Using PBEsol in VASP, I looked for the biaxial strain in the (11-20) plane that brings the density of Al2Ga3InP3N3 (P31m) to 4.57 g/cm³, to within 0.01 g/cm³. Keep in mind that we can run it at -1.5, 0, +1.5 and +3 %, and at no other setting.

The first setting tried was +1.5 %, and it gave 4.41 g/cm³. Up to now the value is too low. It is known that stretching a crystal usually lowers its density. Following that, the search moves on to -1.5 %, where the result is 4.58 g/cm³. This result is close enough to 4.57 g/cm³, so no further runs are needed. The search took two runs in total.